This search asks at which pressure In5Sb2As2P (R3m) reaches a lattice parameter c of 55.09 Å, within 0.03 Å. SevenNet with SevenNet-0 supplies the values. The available runs use 0, 0.5, 1 and 2 GPa, and nothing lies in between.

A first run at 0 GPa returns 55.19 Å. So far the value is too high. We know that pressure usually shortens the lattice parameters. This points to 0.5 GPa as the next setting, and it yields 55.04 Å. The search ends without a setting that fits. The results for the neighbours 0 GPa and 0.5 GPa enclose the target of 55.09 Å, but each misses it by more than the tolerance. The best available choice is 0.5 GPa, which gives 55.04 Å, while a straight line between the two points reaches 55.09 Å at about 0.33 GPa.